The minimum direct gap of Li3VO4 (Pmn2_1) is to be brought to 5.282 eV, within 0.006 eV, by choosing the biaxial strain in the (001) plane. Calculations use r2SCANh in VASP 6.6.1. Before these calculations, the structures were relaxed with PBEsol. Only the settings -0.75, 0, +0.75 and +1.5 % are available for calculation.

The first run, at -0.75 %, gives 5.406 eV. At the starting setting, which lies at one end of the range, the value came out too high. All remaining candidates lie on one side of this setting. Of these, +0.75 % was run next. Its result is 5.324 eV. From a straight line through the last two results, the target lies at about +1.52 %. The next run is at +1.5 % and gives 5.282 eV. This result matches the target of 5.282 eV within the tolerance. The search ends here, after three runs.